### Identification of a crystal with a specified net spin moment per atom among crystals that contain tantalum

This section describes a search among 8 crystals that contain tantalum for a net spin moment per atom of 0.56 μB, with a tolerance of 0.02 μB. Calculations are performed with r2SCAN in VASP 6.6.1, one candidate at a time. Prior to these calculations, all structures were relaxed with PBEsol. For each candidate, the density of states near the Fermi level obtained in earlier calculations is shown below.

| candidate | structure | DOS within 0.2 eV of the Fermi level (states/eV per atom) |
|---|---|---|
| TaCrWN3 | P-6 | 0.344 |
| Ti2Ta2Co5Ni | P4mm | 0.846 |
| TaCrN2 | P3m1 | 0.377 |
| Ba2TaRuO6 | Fm-3m | 0.320 |
| SrCaTaRuO6 | F-43m | 0.281 |
| TaCoAgRu | Pmmm | 0.354 |
| TaCoNiRu | F-43m | 0.941 |
| Ba2TaRuO6 | P4/mmm | 0.199 |

In earlier results for crystals that contain tantalum, the net spin moment per atom is mostly larger when the density of states near the Fermi level is higher. The selection of candidates is based on this.

As the first candidate, TaCrN2 is calculated, and its net spin moment per atom comes out as 0.35 μB. This result is below the target, so a crystal with a higher density of states near the Fermi level is taken next: Ti2Ta2Co5Ni, whose density of states near the Fermi level is 0.846 states/eV per atom. It gives 0.56 μB. This crystal is therefore accepted as the one looked for, and the search is concluded.